Finding the share of Hf replaced by Zr that gives Hf (hcp) a wanted density

At which share of Hf replaced by Zr does the density of Hf (hcp) reach 8.37 g/cm³, within 0.30 g/cm³? To answer this, calculations with PET-OMAD-S in UPET are run at several settings. For this question we are restricted to runs at 0, 25, 50, 75 and 100 %.

At 100 %, the initial run gives a value of 6.75 g/cm³. The first run already used a setting at one end of the available range, and its value came out too low. Only settings on one side of it are therefore left to try, so the search moves on to 50 %, which gives 10.14 g/cm³. The linear estimate based on the two most recent runs is about 76 %. Since 75 % is the nearest setting available, we calculate there and find 8.43 g/cm³. With this result inside the tolerance, the search stops, having taken three runs in total.